Among 11 crystals of space group Fd-3m, one with a density of 4.3 g/cm³ to within 0.3 g/cm³ was sought. Candidates were calculated one at a time with PBE in the unnamed code.

The table that follows gives the mean atomic mass of each candidate, known in advance.

\begin{tabular}{lr}
\hline
candidate & mean atomic mass (u) \\
\hline
AlSn & 73 \\
As & 75 \\
GaN & 42 \\
TaBe & 95 \\
CdS & 72 \\
Si3P4 & 30 \\
AgW & 146 \\
Tl2H & 137 \\
Zn4O & 56 \\
CuO2 & 32 \\
BiSe4 & 105 \\
\hline
\end{tabular}

The choice of candidates was guided by earlier results for crystals of space group Fd-3m, in which those with a higher mean atomic mass mostly show a higher density. The search opens with BiSe4, whose density comes out at 6.1 g/cm³. Too high. A crystal with a lower mean atomic mass is chosen, As (75 u), and gives 4.3 g/cm³. Hence this crystal is the one being looked for, and no further candidates need to be examined.